# The share of As replaced by Sb required for a chosen formation energy in Al5GaAs6 (Pmm2)

For Al5GaAs6 (Pmm2), which share of As replaced by Sb brings the formation energy to -0.3084 eV/atom, within 0.0200 eV/atom? Each trial is an r2SCAN calculation in GPAW. The available settings are 0, 33.3, 66.7, 83.3 and 100 %. There are no runs at any other setting.

At 33.3 %, the result is -0.4758 eV/atom. Too low, and one run alone gives no direction. At 66.7 % the result is -0.3643 eV/atom. On a straight line through the last two results, the target sits at about 83 %. At 83.3 %, the nearest setting, we get -0.3159 eV/atom. That is within the tolerance, so the search stops here.

Written out in one place, the runs above in the order they were made:

```
share replaced (%)  formation energy (eV/atom)
33.3                                   -0.4758
66.7                                   -0.3643
83.3                                   -0.3159
```